Tuning the volume per atom of Bi4P3Cl3 (C2/m) by changing the biaxial strain in the (001) plane

In this example, the question is at which biaxial strain in the (001) plane the volume per atom of Bi4P3Cl3 (C2/m) reaches 24.515 Å³, within 0.030 Å³. To answer it, we run calculations with PBE+D3(BJ) in Quantum ESPRESSO 7.5. Keep in mind that runs can only be done at the following settings: -2.25, -1.5, -0.75 and 0 %.

As a first run, we take 0 %. This gives 25.034 Å³.

So far the value is too high. Since stretching a crystal usually gives it more volume, the next setting should lie on the side this points to, so we try -0.75 %. It gives 24.848 Å³.

Next, we draw a straight line through the last two points. It meets the target near -2.09 %, so we run at -2.25 %, the closest setting, and get 24.512 Å³.

Here the result matches the target of 24.515 Å³ within the tolerance, and the search ends.

All of the runs discussed so far are collected in the following table, from first to last.

```
strain (%)  volume per atom (Å³)
0                         25.034
-0.75                     24.848
-2.25                     24.512
```